Selecting from iodine-doped crystals by maximum gap near the Fermi level

Among 13 iodine-doped crystals, the aim is to find a crystal with a maximum gap near the Fermi level of 0.583 eV, within 0.090 eV. Each candidate is calculated in turn, using PBE in GPAW. Earlier calculations already provide the change in volume per atom for every candidate, and these values are collected in the following table.

```
candidate,crystal structure,defect,change in volume (%)
MgZn5S6,P3m1,"I-doped, cell of 36 atoms",3.906
MgZn2SeS2,P3m1,"I-doped, +1.5% biaxial strain in the (0001) plane, cell of 24 atoms",2.387
Al2S3,R-3c,"I-doped, cell of 30 atoms",4.293
Zn2TeSe,P-4m2,"I-doped, cell of 32 atoms",2.121
Pb2SeS,R-3m,"I-doped, cell of 28 atoms",2.092
ZnCdSe2,P3m1,"I-doped, cell of 36 atoms",2.657
Cs2Au2Br3Cl3,Fmm2,"I-doped, cell of 30 atoms",1.244
Te2Se,C2,"I-doped, cell of 27 atoms",-1.060
Li2Se,antifluorite,"I-doped, cell of 48 atoms",2.094
Na4AgCl5,Immm,"I-doped, cell of 30 atoms",3.679
Zn3CdSe4,Pmm2,"I-doped, +1.2% biaxial strain in the (100) plane, cell of 32 atoms",2.128
ZnSe,I-4m2,"I-doped, −1% biaxial strain in the (001) plane, cell of 32 atoms",2.620
K2Te,antifluorite,"I-doped, cell of 24 atoms",3.245
```

Earlier results for iodine-doped crystals indicate that a larger change in volume per atom mostly goes with a larger maximum gap near the Fermi level, and the workflow uses this to choose among the candidates. The search starts with I-doped MgZn5S6, and the calculation gives 1.797 eV. Since the result lies above the target, a crystal with a smaller change in volume per atom is taken next: I-doped Pb2SeS, at 2.092 %, which gives 0.493 eV. Since the result lies within the tolerance around the target of 0.583 eV, this crystal is the one sought, and the search is complete.